Solving for the share of V replaced by Sn at which V3MoO8 (Immm) reaches a target formation energy

We seek the share of V replaced by Sn at which V3MoO8 (Immm) has a formation energy of −1.724 eV/atom, within 0.030 eV/atom. The calculations use PBEsol in GPAW 26.7.0. The search is limited to the settings 0, 33.3, 66.7 and 100 %.

A run at 33.3 % comes first. It returns −2.049 eV/atom. The value is too low. With one run, the direction is unclear. We add a run at 0 %, with result −2.267 eV/atom. The value moved away from the target. So we switch sides and run at 66.7 %. The result is −1.897 eV/atom. A straight line through the last two runs reaches the target at about 98 %. The nearest available setting is 100 %. It gives −1.739 eV/atom. The result is close enough to −1.724 eV/atom. No further run is needed.